The target is an effective hole mass of 0.62 mₑ for W2Mo2TeSe7 (P3m1), within 0.01 mₑ. To find the biaxial strain in the (0001) plane that gives it, runs with GFN1-xTB in tblite 0.8.0 were made. For this search, the permitted settings are 0, +1, +2 and +3 % and no others.

The search begins at +3 %, which gives 0.57 mₑ.

A value that is too low, from a first run at an extreme setting, leaves settings on one side only. Next in line was +2 %, which gave 0.61 mₑ.

With this, the search is complete after two runs.